Among 10 crystals of three elements, we want one whose elastic constant C44 comes to 27.4 GPa, within 3.0 GPa. Calculations run one candidate at a time with PET-MAD-S 1.6 in UPET. Earlier calculations give the volume per atom of each candidate, listed below.

| candidate | structure | volume per atom (Å³) |
|---|---|---|
| CsW2S6 | Fd-3m | 27.00 |
| CuAuSn | R-3m | 19.12 |
| LaYSi | I4/mmm | 27.83 |
| Al3CuRu2 | P4/mmm | 13.15 |
| Ta3V7C6 | P-62m | 10.42 |
| SrLa2In | Heusler | 33.30 |
| Ta3MoC2 | P3m1 | 13.46 |
| Ca2BiCl | P3m1 | 34.97 |
| Ga2TeS2 | I4_1md | 25.87 |
| InTl3C3 | P-6m2 | 20.00 |

Among crystals of three elements, a larger volume per atom has mostly gone with a lower elastic constant C44 in earlier results. We use that to guide the choice.

To start, we calculate Ta3V7C6 and get 93.0 GPa. Being too high, this points towards a larger volume per atom. The candidate CsW2S6, with a volume per atom of 27.00 Å³, gives 47.5 GPa. Drawing a straight line through the last two points, the target should sit at a volume per atom near 34.32 Å³. The closest remaining candidate is Ca2BiCl at 34.97 Å³, which gives 1.4 GPa. A straight line through the last two results puts the target at a volume per atom of about 30.47 Å³. Of the candidates left, LaYSi comes nearest (27.83 Å³), and it gives 21.9 GPa. The search stops here without a match. Going by the results so far and the rule that guided the search, the crystal we are after should have a volume per atom between 27.00 Å³ and 27.83 Å³, but none of the candidates not yet tried falls in that range. The closest result came from LaYSi, at 21.9 GPa. This took four runs in total.